The question is which of 12 crystals that contain indium has a Young's modulus of 101 GPa, within 9 GPa. The Young's modulus is calculated with PET-OMAD-S in UPET 0.3.1, one candidate at a time. The table below lists the formation energy for each candidate, taken from earlier calculations.

| candidate | structure | formation energy (eV/atom) |
|---|---|---|
| Ga3In2Sb5 | R3m | −0.086 |
| InCuPd2 | P-6m2 | −0.140 |
| MgIn4CdTe8 | F-43m | −0.314 |
| GaInS3 | P6_3/mmc | −0.518 |
| Al2In4Sb2AsP3 | Cm | −0.209 |
| Al2GaInSb2As2 | Fmm2 | −0.197 |
| YSc2InN4 | I4/mmm | −1.394 |
| In3As2P | I-4m2 | −0.196 |
| Ga3InSb3As | P3m1 | −0.109 |
| Al5In2P7 | R3m | −0.444 |
| Sc3AlInN5 | R3m | −1.433 |
| AlInS3 | Cm | −0.793 |

Among crystals that contain indium, a higher formation energy has generally gone together with a lower Young's modulus in earlier results, which helps to decide which candidate to try.

1. Starting with YSc2InN4, the calculation gives 289 GPa.
2. As the result is too high, the search moves to a higher formation energy and takes Al5In2P7 (−0.444 eV/atom), which comes out at 95 GPa.

The value is close enough to the target of 101 GPa, so the search ends with this crystal.